Among 11 crystals of space group Pmn2_1, one with a density of 7.08 g/cm³ is sought. The tolerance is 0.20 g/cm³. Candidates are calculated one after the other with PET-OMat-S in UPET 0.3.1.

Each candidate's mean atomic mass is given in the following table.

\begin{tabular}{lr}
\hline
candidate & mean atomic mass (u) \\
\hline
Ti2NiPtSi2 & 67.6 \\
AuPdGe2 & 112.2 \\
ScTaB2 & 61.9 \\
CoNiSiGe & 54.6 \\
Pd2SiGe & 78.4 \\
AlSbAs2 & 74.6 \\
ScTaGa2 & 91.3 \\
NiAg2Sn & 98.3 \\
Co2SiGe & 54.6 \\
ScTaAl2 & 70.0 \\
NiCuAuSn & 109.5 \\
\hline
\end{tabular}

Among crystals of space group Pmn2_1, a higher mean atomic mass mostly goes with a higher density. Earlier results show this. The choice of candidate follows from it.

First candidate: ScTaB2. The calculation gives 8.49 g/cm³.

The result is above the target. So a crystal with a lower mean atomic mass comes next: CoNiSiGe, at 54.6 u. It yields 7.15 g/cm³.

The match is found. The search ends here, after two runs.